We seek the share of In replaced by Al that brings the effective electron mass of ScIn3O6 (R3) to 2.463 mₑ. The tolerance is 0.100 mₑ. Calculations use PBEsol in VASP. Calculations are available only at 0, 33.3, 66.7 and 100 %.

The search begins at 66.7 %, with a result of 0.409 mₑ. The result is too low. To find the direction, we run at 0 % and obtain 0.264 mₑ. This step went in the wrong direction. At 100 %, on the other side, the result is 2.463 mₑ. The result lies within the tolerance. The search ends after three runs.